# Locating a crystal of required maximum zone-centre phonon frequency without LO shift among crystals of space group I-4 that contain sulfur

Problem: from 9 crystals of space group I-4 that contain sulfur, find a crystal with a maximum zone-centre phonon frequency without LO shift of 380 cm⁻¹ (tolerance 10 cm⁻¹). The maximum zone-centre phonon frequency without LO shift is computed with PBEsol in GPAW for one candidate at a time. The mean nearest-neighbour distance of each candidate is known from earlier calculations and is listed below.

| candidate | mean nearest-neighbour distance (Å) |
|---|---|
| ZnAg2SiS4 | 2.26 |
| HfSnS4 | 2.40 |
| InPS4 | 2.13 |
| ZrSnS4 | 2.41 |
| GaAsS4 | 2.21 |
| TiSnS4 | 2.29 |
| InAsS4 | 2.24 |
| In4SeC2S | 2.29 |
| Al4SeC2S | 2.08 |

For crystals of space group I-4 that contain sulfur, earlier results suggest that a larger mean nearest-neighbour distance usually comes with a lower maximum zone-centre phonon frequency without LO shift, so the choice follows that trend. The calculation for ZrSnS4, the first candidate, gives a maximum zone-centre phonon frequency without LO shift of 368 cm⁻¹. The value is too low. Moving to a smaller mean nearest-neighbour distance, we calculate HfSnS4, whose mean nearest-neighbour distance is 2.40 Å, and obtain 377 cm⁻¹. This matches the target of 380 cm⁻¹ within the tolerance. The crystal sought has been found.